### Finding the strain along [100] under uniaxial stress that gives B8PN7 (Cm) a target minimum direct gap

Find the strain along [100] under uniaxial stress for which the minimum direct gap of B8PN7 (Cm) is 0.711 eV, to within 0.010 eV. The minimum direct gap comes from PBE calculations in VASP. The available settings are -1.6, -0.8, 0, +0.8 and +1.6 %. There are no runs at any other setting.

First run, at 0 %: 0.781 eV. That is too high, and one run does not tell us which way to go. So a second run at -0.8 %: it gives 0.840 eV. Draw a straight line through the last two points: it hits the target near +0.95 %. We take +0.8 %, the closest setting, and get 0.716 eV. +0.8 % gives 0.716 eV, which meets the target of 0.711 eV. That took three runs.